It is to be determined at which biaxial strain in the (001) plane the density of TeO2 (P4_32_12) reaches 5.76 g/cm³, within 0.01 g/cm³. This is answered by calculations with PET-OMat-S in UPET 0.3.1. Runs are possible at the following settings only: -1.6, -0.8, 0, +0.8 and +1.6 %.

A first calculation at 0 % yields 5.61 g/cm³. So far the result is too low. It is known that stretching a crystal usually lowers its density. The search is therefore moved to −0.8 %, and 5.69 g/cm³ is obtained. The last two runs are joined by a straight line, which meets the target at roughly −1.50 %. A run at −1.6 %, the nearest available setting, yields 5.76 g/cm³. The search therefore ends, the target of 5.76 g/cm³ having been reached within the tolerance after three runs.